We look for the pressure at which the band gap of Cs2O (R-3m) reaches 2.104 eV, within 0.060 eV, using PBEsol in Quantum ESPRESSO 7.5. The available settings are 0, 2, 4 and 6 GPa, and runs are limited to these.

We start at 4 GPa and obtain 1.947 eV.

That is too low, and one run does not show which way to go, so a second run follows at 2 GPa. It gives 1.613 eV.

The result moved away from the target. Going the other way, 6 GPa gives 2.103 eV.

The target of 2.104 eV is thus met within the tolerance after three runs.